Searching crystals of two elements for a target maximum zone-centre phonon frequency without LO shift

Among 11 crystals of two elements, we look for a maximum zone-centre phonon frequency without LO shift of 236.47 cm⁻¹ within 9.00 cm⁻¹, computing each candidate with LDA in SIESTA. The following table gives the known mean atomic mass of each candidate:

```
candidate    structure  mean atomic mass (u)
AuPt3       Cu3Au type                 195.6
ZnTe            P6_422                  96.5
SiGe       zinc blende                  50.4
CuS          NiAs type                  47.8
NiAg           WC type                  83.3
BN            wurtzite                  12.4
AlPt         CsCl type                 111.0
Pt3Re           I4/mmm                 192.9
Mg3As2           Pn-3m                  44.6
AlIr         CsCl type                 109.6
Ni3Se2             R32                  66.8
```

Among crystals of two elements, a higher mean atomic mass has mostly gone together with a lower maximum zone-centre phonon frequency without LO shift in earlier results, and the search makes use of this.

1. Candidate one is AuPt3, which yields 192.71 cm⁻¹.
2. The result lies below the target. We move to a lower mean atomic mass and choose Pt3Re (192.9 u), which yields 194.71 cm⁻¹.
3. This is too low, so we take a crystal with a lower mean atomic mass next: AlPt, whose mean atomic mass is 111.0 u. It gives 233.22 cm⁻¹.

This crystal is the one the search looks for, and the search ends after three runs.